Using GFN1-xTB in tblite, the Debye temperature is calculated for one candidate after another, in order to find which of 13 crystals that contain indium reaches 233.10 K within 5.00 K.

Earlier calculations provide the volume per atom for every candidate, as shown below.

| candidate | volume per atom (Å³) |
|---|---|
| In5SbP4 (I-4) | 27.77 |
| In5AsP4 (Imm2) | 26.87 |
| AlInP2 (Cm) | 23.74 |
| In5As2P3 (Imm2) | 27.12 |
| In3AsP2 (Pmn2_1) | 27.04 |
| GaIn2P3 (P3m1) | 24.87 |
| AlGa3In2P6 (P3m1) | 23.24 |
| Ga3InAsN3 (P3m1) | 16.37 |
| In6AsP5 (C222) | 26.83 |
| AlGa2In2P5 (R3m) | 23.50 |
| AlIn2P3 (I-4m2) | 24.56 |
| Al2Ga3InAs6 (C222) | 23.29 |
| AlIn2As2P5 (R3m) | 21.96 |

Among crystals that contain indium, the Debye temperature has in earlier results mostly fallen as the volume per atom rises, and the search is guided accordingly. Starting with AlIn2P3, the calculated Debye temperature is 305.13 K. As the value exceeds the target, the next candidate should have a larger volume per atom. This is In5SbP4, at 27.77 Å³, which gives 225.40 K. A straight line through the last two results puts the target at a volume per atom of about 27.46 Å³. Of the crystals left, In5As2P3 comes nearest, with 27.12 Å³. It gives 225.84 K. To raise the result, the search moves to a smaller volume per atom: In6AsP5, with 26.83 Å³, gives 249.10 K. The result lies above the target. The next choice is therefore In3AsP2, whose volume per atom of 27.04 Å³ is larger. Its result is 229.66 K. The result matches the target of 233.10 K within the tolerance, so this crystal is the one looked for, found after five runs.